For Ga3InSe3S (P3m1), I searched for the biaxial strain in the (0001) plane that sets its mean nearest-neighbour distance to 2.4785 Å, within 0.0010 Å, using LDA in SIESTA 5.4.2. Only the following settings could be computed: -1.6, -0.8, 0, +0.8 and +1.6 %.

The first calculation, at 0 %, comes out at 2.4725 Å. So far the value was too low. It is well established that stretching a crystal usually moves its atoms apart, so the next setting to try was +1.6 %, and it gave 2.4858 Å.

By a straight line through the last two points, the target should lie around +0.72 %. At +0.8 %, the nearest setting, the result is 2.4790 Å. This is within the tolerance, so the search is over.